Which of the crystals of the CsCl type has the wanted shear modulus

The question here is which of 8 crystals of the CsCl type has a shear modulus of 36 GPa, within 3 GPa. The shear modulus is calculated with SCAN in VASP, one candidate at a time.

For each candidate, the mean nearest-neighbour distance from earlier calculations is as follows.

| candidate | mean nearest-neighbour distance (Å) |
|---|---|
| HfRu | 2.7740 |
| AlPd | 2.6258 |
| CaPd | 3.0277 |
| ScAg | 2.9385 |
| CuPd | 2.5682 |
| ZrRu | 2.8202 |
| CdAg | 2.8843 |
| MgAg | 2.8337 |

Earlier results for crystals of the CsCl type show that those with a larger mean nearest-neighbour distance mostly have a lower shear modulus. This guides the choice of the next candidate. The search begins with CaPd, and the result is 18 GPa. The value lies below the target. The next candidate, ScAg, has a smaller mean nearest-neighbour distance of 2.9385 Å and yields 38 GPa. The target of 36 GPa is met by ScAg, at 38 GPa, after two runs.